**Determination of the strain along [010] under uniaxial stress at which Si5Ge (Pmma) attains a target mean nearest-neighbour distance**

The question addressed was at which strain along [010] under uniaxial stress the mean nearest-neighbour distance of Si5Ge (Pmma) attains 2.3671 Å, within 0.0006 Å. It was answered by PBE calculations performed with Quantum ESPRESSO. No runs can be carried out except at -2.4, -1.6, -0.8 and 0 %.

At 0 %, a value of 2.3738 Å was obtained in the first run.

A value that is too high has been obtained up to this point. Since stretching a crystal usually moves its atoms apart, the setting -1.6 % is selected next, and the result is 2.3670 Å.

This lies within the tolerance, and the search is ended.

An exact value of 2.3671 Å would, by interpolation between the runs, correspond to about -1.576 %.